We look for the strain along [001] under uniaxial stress that brings the transverse strain of TiPd3 (Cu3Au type) to 0.407 %, allowing a deviation of 0.060 %. Each run uses PBEsol in the unnamed code. Only the settings -1.6, -0.8, +0.8 and +1.6 % are available for the runs, so the answer has to be one of these.

The search begins with a run at -0.8 %, which gives 0.287 %.
The value so far is too low. Since a crystal that is stretched in one direction usually shrinks across it, the next setting to try is -1.6 %, which gives 0.583 %.
Since -1.6 % and -0.8 % are neighbouring settings whose results enclose the target of 0.407 %, and neither result falls within the tolerance, no available setting meets the target. We report -0.8 %, which comes closest with 0.287 %. A straight line between the two results puts the target at about -1.12 %.